# Biaxial strain in the (0001) plane required for a target mean nearest-neighbour distance in ScGa2InO6 (R3)

Target: a mean nearest-neighbour distance of 2.042 Å for ScGa2InO6 (R3), within 0.001 Å. Variable: biaxial strain in the (0001) plane. Method: PBE in ABINIT. The available settings are limited to 0, +0.8, +1.6 and +2.4 %.

Starting at 0 %, the calculation gives 2.024 Å. Stretching a crystal usually moves its atoms apart. With the value too low, the next run uses +1.6 % and gives 2.043 Å. This meets the target of 2.042 Å within tolerance, so no further runs are needed. By interpolation, the value 2.042 Å is reached at about +1.516 %.